### Picking from crystals of space group P2_1/m by minimum direct gap

The question now is which of 15 crystals of space group P2_1/m has a minimum direct gap of 5.8 eV, to within 0.2 eV. I calculate the minimum direct gap with GLLB-SC in GPAW 26.7.0, one candidate at a time. The geometries used here come from an earlier relaxation with r2SCAN, which is a different method. For every candidate the mean atomic mass is known in advance, as the following table shows.

| candidate | mean atomic mass (u) |
|---|---|
| Si2PbN4 | 45.6 |
| BaCSNCl | 46.2 |
| YInN2 | 57.9 |
| ZrHfSe4 | 97.6 |
| TaVO5 | 44.6 |
| Y2O3 | 45.2 |
| Si2SnN4 | 33.0 |
| Ag3SnP7 | 59.9 |
| ZrSi2N4 | 29.1 |
| Ag2CO3 | 46.0 |
| Si2GeN4 | 26.4 |
| HfSi2N4 | 41.5 |
| YScO3 | 36.4 |
| HfTiSe4 | 90.4 |
| Ge2SiN4 | 32.8 |

I rely on a pattern seen earlier for crystals of space group P2_1/m: those with a higher mean atomic mass mostly show a smaller minimum direct gap.

1. My first choice is HfTiSe4, with a result of 0.9 eV.
2. Too low, then. I move to HfSi2N4, whose mean atomic mass is lower at 41.5 u, and get 4.2 eV.
3. The value falls short, so I look for a lower mean atomic mass and pick ZrSi2N4, at 29.1 u. Its result is 3.7 eV.
4. The rule of thumb does not hold for ZrSi2N4, whose result moved away from the target. Evidently the mean atomic mass is not everything. The search goes on. Since the value lies below the target, I choose a crystal with a lower mean atomic mass. This is Si2GeN4 (26.4 u), which gives 5.9 eV.

This is near enough to 5.8 eV, and I take this crystal as the one sought.